Picking one of the crystals of three elements by its transverse speed of sound

This section searches 12 crystals of three elements for one with a transverse speed of sound of 3.2 km/s. A deviation of 0.1 km/s is allowed. Each candidate is calculated separately with PBE in VASP 6.6.1.

The next table shows one value per candidate. It is the mean nearest-neighbour distance, taken from earlier calculations.

| candidate | structure | mean nearest-neighbour distance (Å) |
|---|---|---|
| LiBiTe2 | R-3m | 3.0794 |
| Si2Ge3Sn | Pmn2_1 | 2.4442 |
| ZrPtGe | half-Heusler | 2.6861 |
| CdZnS2 | Pmc2_1 | 2.4110 |
| TiWO4 | I-4m2 | 1.9703 |
| In5AsP4 | I-4m2 | 2.5937 |
| K2ClF | P4/mmm | 3.0087 |
| K2AgBi | Cmcm | 3.2375 |
| LiMgBi | half-Heusler | 2.8394 |
| GeSnO4 | I-4m2 | 1.9455 |
| Ga2TlP3 | I-4m2 | 2.4363 |
| YCdPd | half-Heusler | 2.8907 |

We use a trend to guide the search. For crystals of three elements, earlier results link a larger mean nearest-neighbour distance to a lower transverse speed of sound in most cases. For the first run, I chose CdZnS2. Its calculated transverse speed of sound is 2.3 km/s. This result is too low. So the next candidate should have a smaller mean nearest-neighbour distance. I chose GeSnO4, with a mean nearest-neighbour distance of 1.9455 Å. It gives 3.3 km/s. This crystal meets the target. No further candidates need to be checked.